## MgCdHF3 (Cmcm): pressure required for a given lattice parameter a

The aim was to find the pressure at which the lattice parameter a of MgCdHF3 (Cmcm) reached 6.722 Å, within 0.010 Å. This was determined by calculations with PBEsol in VASP. The available settings were limited to 0, 3, 6, 9 and 12 GPa, and no runs were made at other values.

Starting at 0 GPa, the calculation returned 6.932 Å. 3 GPa was tried next and gave 6.870 Å. It had been chosen because the value was too high and because pressure usually shortens the lattice parameters. A straight line through the last two runs reached the target at about 10.2 GPa. The nearest available setting, 9 GPa, gave 6.762 Å. From the last two runs, a linear estimate placed the target at roughly 11.2 GPa. The nearest setting available was 12 GPa, which gave 6.715 Å. With this value inside the tolerance, the search was complete after four runs.